For BaCa2Ti3O9 (Cmmm), the aim is a mean nearest-neighbour distance of 2.057 Å, within 0.001 Å, and the pressure needed for it is sought through calculations with LDA in SIESTA. Runs could be performed at 0, 1.5, 3, 4.5 and 6 GPa and at no other settings.

A first calculation at 4.5 GPa gives 2.052 Å.

The value so far was too low. Since pressure usually brings the atoms closer together, the next run moved to 3 GPa, which gave 2.056 Å.

The result falls within the tolerance, which concluded the search.